For MgGeP2 (I-42d), the aim is a volume per atom of 17.46 Å³, within 0.20 Å³, by adjusting the share of Mg replaced by Be. Each run is calculated with HSE06 in VASP 6.6.1. Runs could be performed at 0, 25, 50, 75 and 100 % and at no other settings.

The first run, at 75 %, gives 18.47 Å³. The value exceeds the target, and the way to go is not yet known. A run at 50 % gives 19.59 Å³.

A linear estimate from the last two runs puts the target near 98 %. The closest setting available is 100 %, which gives 17.32 Å³. This lies within the tolerance, and the search ends after three runs.